### Ti2Ag (I4/mmm): Fermi velocity against biaxial strain in the (001) plane

The goal is a Fermi velocity of 3.29 ×10⁵ m/s for Ti2Ag (I4/mmm), within 0.04 ×10⁵ m/s. The setting varied is the biaxial strain in the (001) plane. Calculations use PBEsol in FLEUR. Only the settings -1.5, 0, +1.5 and +3 % are available for runs.

The search starts at −1.5 %. The result is 3.15 ×10⁵ m/s. With +1.5 %, the second run gives 3.61 ×10⁵ m/s. It is chosen because the first run, made at the end of the range, gave a value that is too low. Only one side of the range was left to search. A straight line through the last two runs reaches the target at about −0.6 %. The nearest available setting is 0 %. The run at 0 % gives 3.31 ×10⁵ m/s. This value, 3.31 ×10⁵ m/s at 0 %, lies within the tolerance. The search is complete after three runs.